Finding the biaxial strain in the (11-20) plane that gives SiC (R3m) a chosen strain normal to the plane

We want to find the biaxial strain in the (11-20) plane at which SiC (R3m) has a strain normal to the plane of -0.82 %, with a tolerance of 0.10 %. To do this, we run PBEsol calculations in Quantum ESPRESSO at several settings. The available settings are -3, -1.5, +1.5 and +3 %. Any answer therefore has to be one of these values.

We begin at +1.5 % and obtain -0.47 %. The result so far is too high. Since a crystal that is stretched in a plane usually gets thinner across it, the next setting should lie on the side that corrects this, so we ran +3 %, which gave -0.85 %. The value is within the tolerance, which completes the search after two runs.